# Finding the pressure at which NbW2Mo (Pm) reaches a given volume per atom

At which pressure does the volume per atom of NbW2Mo (Pm) come to 15.969 Å³, to within 0.020 Å³? We answer this question with r2SCAN calculations in VASP. Only the settings 0, 2, 4 and 6 GPa may be used for runs. Intermediate values are not accessible.

At 0 GPa, the initial run gives 16.304 Å³. Because pressure lowers the volume per atom, a result that is too high tells us on which side of the current setting to look. The next run uses 2 GPa and yields 16.186 Å³. Drawing a straight line through the two most recent points, we expect the target at roughly 5.7 GPa. The closest setting we can use is 6 GPa. It gives 15.962 Å³. The result is within the tolerance, so the target of 15.969 Å³ is met and no further runs are needed.